## Ir (fcc): finding the volume per atom that gives a chosen pressure

Which volume per atom brings the pressure of Ir (fcc) to 12 GPa, within 3 GPa? Calculations with BLYP, carried out in the unnamed code, settle this. Runs are possible at 14.059, 14.653, 16.485 and 17.095 Å³ and at no other setting.

At 17.095 Å³, the calculation yields -24 GPa.

The current value is too low. Since a smaller volume means a higher pressure, the setting should move accordingly. The next run uses 16.485 Å³. Its value is -18 GPa.

By a linear estimate, the target lies at about 13.44 Å³. The closest setting we can use is 14.059 Å³, which gives 29 GPa.

A linear estimate from the last two runs puts the target near 14.94 Å³. We run at 14.653 Å³, the closest available setting, and obtain 13 GPa.

The result falls within the tolerance around the target. The search is complete after four runs.

For reference, the next table records every run in this section. The rows follow the order in which the runs were made.

```
volume per atom (Å³),pressure (GPa)
17.095,-24
16.485,-18
14.059,29
14.653,13
```